At which biaxial strain in the (001) plane does the band gap of HfO2 (P4_2/nmc) reach 4.79 eV, within 0.01 eV? Calculations with PBE in CP2K are used to find out. The accessible settings are limited to -1.5, -1, -0.5 and 0 %.

At 0 %, the starting point, the result is 4.75 eV.
A value too low at the extreme setting leaves settings on one side only. Of these, −0.5 % comes next. Its result is 4.79 eV.
This meets the tolerance. The search is complete.